**Finding the biaxial strain in the (001) plane that gives BiBrO (Pnma) the wanted static permittivity**

This search concerns BiBrO (Pnma). We want the biaxial strain in the (001) plane at which its static permittivity is 25.80, within 0.20. All runs use PBEsol in the unnamed code. You can run the calculation at 0, +0.75, +1.5 and +2.25 %, but at no other setting.

We start at +1.5 %. The result is 27.00.

The result is above the target. To find the direction, we run at 0 %. This gives 24.74.

A straight line through the last two points crosses the target near +0.70 %. The closest setting we can run is +0.75 %. It gives 25.76.

The result is within the tolerance. The search is done.

All runs are collected in the following table, in the order in which they were made.

```
strain (%)  static relative permittivity
1.5                                27.00
0                                  24.74
0.75                               25.76
```